The biaxial strain in the (0001) plane is varied until the density of Hf4AlN3 (P6_3/mmc) comes to 12.16 g/cm³, within 0.01 g/cm³. The runs use PET-OMAD-S in UPET 0.3.1. The available settings are -1, -0.5, 0, +0.5 and +1 %, and no others can be run.

The search starts at +1 %. The result is 11.98 g/cm³. So far the result is too low. It is known that stretching a crystal usually lowers its density. This points to 0 % as the next setting, which gives 12.12 g/cm³. By a linear estimate from the last two runs, the target lies at about -0.29 %. The next run uses the nearest setting, -0.5 %, and gives 12.19 g/cm³. The search ends without a match. Between -0.5 % and 0 %, two adjacent settings, the result passes 12.16 g/cm³, yet neither lands within the tolerance. -0.5 % comes closest, giving 12.19 g/cm³. Interpolating linearly between them gives a setting of about -0.29 %.